**Search among crystals that contain magnesium for a crystal with a specified density**

We searched 14 crystals that contain magnesium for a crystal whose density equals 3.19 g/cm³ to within 0.20 g/cm³, calculating one candidate at a time with PBEsol in VASP 6.6.1.

The table below lists the mean atomic mass, known in advance for each candidate.

```json
[
  {"candidate": "MgPd", "structure": "P4/mmm", "mean atomic mass (u)": 65},
  {"candidate": "MgZn2TeS2", "structure": "P3m1", "mean atomic mass (u)": 58},
  {"candidate": "MgZnC2N4", "structure": "P2/m", "mean atomic mass (u)": 21},
  {"candidate": "MgAl4CoO8", "structure": "F-43m", "mean atomic mass (u)": 23},
  {"candidate": "MgCdSn2O4", "structure": "P3m1", "mean atomic mass (u)": 55},
  {"candidate": "CaMg2BiAs", "structure": "P3m1", "mean atomic mass (u)": 75},
  {"candidate": "CsKMgS2", "structure": "P-4m2", "mean atomic mass (u)": 52},
  {"candidate": "Ca2Mg4Se3S3", "structure": "P2/m", "mean atomic mass (u)": 43},
  {"candidate": "LaMgTiO4", "structure": "I4mm", "mean atomic mass (u)": 39},
  {"candidate": "MgCdSe2", "structure": "Pmc2_1", "mean atomic mass (u)": 74},
  {"candidate": "Mg2Co3Ni3C2", "structure": "P-4m2", "mean atomic mass (u)": 43},
  {"candidate": "Mg14GaMo", "structure": "Amm2", "mean atomic mass (u)": 32},
  {"candidate": "MgTiSe3", "structure": "R-3", "mean atomic mass (u)": 62},
  {"candidate": "Na2MgCl4", "structure": "Pbam", "mean atomic mass (u)": 30}
]
```

Candidates were selected using the trend found earlier for crystals that contain magnesium: a higher mean atomic mass mostly came with a higher density.

1. The search began with MgTiSe3, which gave 4.74 g/cm³.
2. The value was above the target. A crystal with a lower mean atomic mass, Ca2Mg4Se3S3 at 43 u, was calculated next and yielded 3.46 g/cm³.
3. From the last two results, a straight line indicated a mean atomic mass of about 39 u. Of the crystals not yet calculated, LaMgTiO4 (39 u) was closest and gave 5.39 g/cm³.
4. For LaMgTiO4, the value moved away from the target in spite of the rule of thumb. Other factors besides the mean atomic mass evidently played a role, and further candidates were calculated. The next candidate, MgAl4CoO8, was chosen for its lower mean atomic mass of 23 u, because the previous value was too high. It gave 3.99 g/cm³.
5. The next candidate, MgZnC2N4, was chosen for its lower mean atomic mass of 21 u, because the previous value was too high. It gave 3.31 g/cm³.

This crystal met the requirement, and the search ended after five runs.